**Density among crystals that contain selenium**

Task: among 10 crystals that contain selenium, find one with a density of 8.14 g/cm³, within 0.20 g/cm³. Each candidate is calculated in turn with revTPSS in VASP 6.6.1. For every candidate, the mean atomic mass is already available:

| candidate | structure | mean atomic mass (u) |
|---|---|---|
| CdPbTeSe | R3m | 131.5 |
| NbTl3Se4 | I-43m | 127.7 |
| LiAgSe | P4/nmm | 64.6 |
| Cd2SeS | R-3m | 84.0 |
| MgSe | zinc blende | 51.6 |
| Cd4Te3Se | P-43m | 113.9 |
| Sn3Te2Se | P-3m1 | 115.1 |
| Pb3Te2Se | I4/mmm | 159.3 |
| NaLiSe | half-Heusler | 36.3 |
| CdHgTeSe | Pmm2 | 129.9 |

Earlier results for crystals that contain selenium show that a higher mean atomic mass mostly goes with a higher density. We use this to choose.

1. NbTl3Se4 is calculated first. Its density is 6.95 g/cm³.
2. Below the target. The next candidate, CdPbTeSe, has a higher mean atomic mass of 131.5 u. It gives 7.75 g/cm³.
3. The value is too low. A higher mean atomic mass should help, so we try Pb3Te2Se (159.3 u). It gives 8.08 g/cm³.

So this is the crystal we wanted. It meets 8.14 g/cm³.